Finding the biaxial strain in the (001) plane that gives Si (Cmcm) a prescribed volume per atom

The volume per atom of Si (Cmcm) is to be brought to 20.60 Å³, with a tolerance of 0.02 Å³, by varying the biaxial strain in the (001) plane. All values are obtained from spline MEAM calculations in LAMMPS 22 Jul 2025. Only a limited set of settings is available for the calculations, namely -2.25, -1.5, -0.75 and 0 %.

At 0 %, the calculation yields 21.01 Å³. It is known that stretching a crystal usually gives it more volume. With the current value too high, the setting is therefore moved to -0.75 %, and 20.87 Å³ is obtained. The linear estimate from the last two runs is about -2.20 %. Since -2.25 % is the nearest available setting, it is chosen, and it gives 20.59 Å³. Since this lies within the tolerance, no further run is needed.